## Matching a set maximum zone-centre phonon frequency without LO shift within crystals of three elements

Which of the 10 crystals of three elements reaches a maximum zone-centre phonon frequency without LO shift of 177.1 cm⁻¹, within 6.0 cm⁻¹, follows from calculations with PET-OMat-S in UPET, run for one candidate at a time. The candidates and their known mean atomic masses are as follows.

\begin{tabular}{lr}
\hline
candidate & mean atomic mass (u) \\
\hline
Ni4HgGe (P-6m2) & 84.67 \\
Fe2Co3Ni3 (Fmmm) & 58.07 \\
Hf2Si3Ge (C2) & 85.64 \\
LaGa5Fe (P4/mmm) & 77.62 \\
CuSbS2 (P3m1) & 62.36 \\
LaGa5Ir (P4/mmm) & 97.11 \\
ZrNbAu2 (Amm2) & 144.52 \\
VCo6Ge6 (P6/mmm) & 64.64 \\
NbVN2 (P-6) & 42.97 \\
ZrPdSi2 (P4/mmm) & 63.45 \\
\hline
\end{tabular}

For crystals of three elements, earlier results link a higher mean atomic mass to a lower maximum zone-centre phonon frequency without LO shift in most cases. The choice of the next candidate follows this trend. A calculation for NbVN2, the first candidate, gives a maximum zone-centre phonon frequency without LO shift of 661.1 cm⁻¹. Since the value lies above the target, the search picks LaGa5Ir, whose mean atomic mass of 97.11 u is higher. It gives 212.2 cm⁻¹. The result exceeds the target. The search moves to a higher mean atomic mass and takes ZrNbAu2 (144.52 u), which gives 173.2 cm⁻¹. The crystal therefore fits the target, which ends the search.